The question here is which of 8 crystals that contain aluminium reaches an estimated Vickers hardness of 11.1 GPa, give or take 0.2 GPa. We calculated the estimated Vickers hardness one candidate at a time, using LDA in VASP 6.6.1. For each candidate, the bulk modulus is known from previous calculations:

```
candidate   structure  bulk modulus (GPa)
AlBAs2            R3m                  94
Al3SbAsP         Imm2                  72
AlBP2             R3m                 112
AlIn4As2P3        R3m                  69
AlBN2             R3m                 264
Al4GaP5          Imm2                  90
Al2AsP           P3m1                  82
Al2GaIn3N6       P31m                 170
```

Our choice was guided by earlier results for crystals that contain aluminium, where those with a higher bulk modulus mostly also have a higher estimated Vickers hardness. First we calculated Al3SbAsP: 5.7 GPa. That falls short of the target. Moving to a higher bulk modulus, we tried AlBP2 at 112 GPa, which gives 11.2 GPa. Since this is within the tolerance of the target, we can stop here.